Which of these 14 crystals of three elements has a formation energy of -0.74 eV/atom, give or take 0.07 eV/atom? We work through them one by one with r2SCAN runs in VASP. For a start, here is the mean nearest-neighbour distance of each candidate from earlier calculations.

```
candidate  structure  mean nearest-neighbour distance (Å)
CdRuP2           R3m                                 2.31
Ta2NbC3         Cmcm                                 2.23
AgAuI2        I4/mcm                                 2.98
Cu5Ag3O4          C2                                 1.90
HfNb2N3         P2/m                                 2.20
Nb2WMo          P2/m                                 2.78
Ti5CN4          I4/m                                 2.11
Zr3Hf2N5      I4/mmm                                 2.26
Hg4Se3S         P3m1                                 2.64
Al4As3N         Amm2                                 2.19
La2CuAg       P4/mmm                                 3.19
Al2CuPt         P4mm                                 2.58
MgSnS2          Pmm2                                 2.65
TiNiSi4         Amm2                                 2.44
```

Earlier work on crystals of three elements suggests a rule of thumb: where the mean nearest-neighbour distance is larger, the formation energy is mostly higher too. We follow it here.

1. First candidate: CdRuP2, with a formation energy of 0.00 eV/atom.
2. The last result is above the target, so the search moves to a smaller mean nearest-neighbour distance. Ti5CN4, with 2.11 Å, gives -1.82 eV/atom.
3. Going by a linear estimate, the target sits at a mean nearest-neighbour distance of about 2.23 Å. We ran Ta2NbC3 (2.23 Å), the closest left, and got -0.72 eV/atom.

This one fits -0.74 eV/atom within the tolerance, so the search ends here after three runs.